We want the pressure at which TaNbCo6 (P4/mmm) has a volume per atom of 11.367 Å³, with a tolerance of 0.030 Å³. Each run is a PET-OMAD-S calculation in UPET. For this question, the set of allowed settings is fixed: 0, 4, 8, 12 and 16 GPa.

The first run, at 0 GPa, gives 11.552 Å³. The next run uses 4 GPa and gives 11.348 Å³. This choice follows from two facts: the value so far is too high, and pressure lowers the volume per atom.

This result is within the tolerance, and the search ends after two runs. If we interpolate between the runs, the setting for exactly 11.367 Å³ is about 3.63 GPa.